To identify a crystal with a substitution energy of 2.41 eV (tolerance 0.10 eV) among 10 copper-doped crystals, candidates were calculated sequentially with PBE in VASP. Values of distance to the site's neighbours for each candidate, from earlier calculations, are listed below.

```
candidate   crystal structure                      defect  mean distance to neighbours (Å)
PdPt                     R-3m  Cu-doped, cell of 32 atoms                           2.7565
Mg2ZnCdO4              P4/mmm  Cu-doped, cell of 32 atoms                           2.2959
CoNi2RuSi8               Cmmm  Cu-doped, cell of 24 atoms                           2.4194
Zn5CdO6                  Pmm2  Cu-doped, cell of 24 atoms                           1.9999
CoCO3                    R-3c  Cu-doped, cell of 40 atoms                           2.1704
CaPt2             cubic Laves  Cu-doped, cell of 24 atoms                           2.6591
SrIr2             cubic Laves  Cu-doped, cell of 24 atoms                           2.7748
Ta2Al5Ag               P4/mmm  Cu-doped, cell of 32 atoms                           2.8018
LiAg                     R-3m  Cu-doped, cell of 32 atoms                           2.8006
SrCo2As2               I4/mmm  Cu-doped, cell of 25 atoms                           2.4161
```

Among copper-doped crystals, a larger distance to the site's neighbours has mostly been found together with a lower substitution energy in earlier results. This trend is used to select candidates. First run: Cu-doped Ta2Al5Ag, with a substitution energy of -0.87 eV. Below target. Next is Cu-doped CoCO3, with a smaller distance to the site's neighbours (2.1704 Å). Result: 0.55 eV. The result falls short of the target. The next candidate has a smaller distance to the site's neighbours: Cu-doped Zn5CdO6 (1.9999 Å), which gives 2.40 eV. The crystal therefore matches the target, and no further candidates are needed.